Shear strain between [100] and [010] required for a target band gap in Sc3InN4 (Pmmm)

For Sc3InN4 (Pmmm), runs with WC in FLEUR MaX-R8.1 were used to locate the shear strain between [100] and [010] that gives a band gap of 0.541 eV ± 0.007 eV. Structural relaxation was carried out separately, with PBE, before the properties were computed. Calculations are available only at the following settings: 0, +1.5, +3 and +4.5 %.

The run at 0 %, the first of the series, gives 0.684 eV. The search began at the end of the range of settings. That result exceeded the target, which leaves settings in only one direction. Accordingly, +1.5 % followed, with a result of 0.647 eV.

A linear estimate from the last two results places the target near +5.8 %. The closest setting, +4.5 %, gives 0.542 eV. As the result falls within the tolerance, the search is complete.